I looked for the pressure that brings the mean nearest-neighbour distance of Hf3Ru3BiAsP (P-6) to 2.545 Å, within 0.002 Å, using PBEsol in VASP. Keep in mind that runs are only possible at 0, 2.5, 5 and 10 GPa, so the answer has to be one of those settings.

Starting at 5 GPa, the result is 2.529 Å. The current value is too low, and pressure usually brings the atoms closer together. That makes 2.5 GPa the sensible next step. It gave 2.537 Å. A straight line through the last two runs hits the target at about 0.0 GPa. The nearest setting available is 0 GPa, which gives 2.546 Å. That's within the tolerance, so the search is done.